Among 14 crystals of space group C2/c, I searched for one with an effective electron mass of 1.010 mₑ, within 0.040 mₑ. The calculations used PBE in GPAW, one candidate per run. Earlier calculations give the band gap of each candidate. Here they are:

| candidate | band gap (eV) |
|---|---|
| GeSnO3 | 1.3 |
| ZnH2SeO5 | 2.8 |
| PdP2 | 0.3 |
| MgH2SeO5 | 3.4 |
| Si5C3 | 0.4 |
| Ag2PbO2 | 1.3 |
| BaS2 | 1.5 |
| ZrMo2O8 | 2.8 |
| SbAsO5 | 1.9 |
| Y2GeO5 | 4.1 |
| TaBiSe4 | 0.5 |
| SiGe2SnO8 | 1.5 |
| Hg2As3I | 0.7 |
| AgAuAs2O6 | 1.7 |

I went by a trend seen in earlier results for crystals of space group C2/c. Those with a larger band gap mostly have a larger effective electron mass.

1. The first candidate is AgAuAs2O6. Its effective electron mass comes out as 0.839 mₑ.
2. The value is too low. Next came SbAsO5, with a larger band gap of 1.9 eV. That gives 0.447 mₑ.
3. SbAsO5 took the result further from the target. That shows the band gap is only a rough guide. Since the value is too low, we pick a candidate with a larger band gap. That is MgH2SeO5, at 3.4 eV, which yields 1.009 mₑ.

That matches the target of 1.010 mₑ. The search ends with this crystal, after three runs.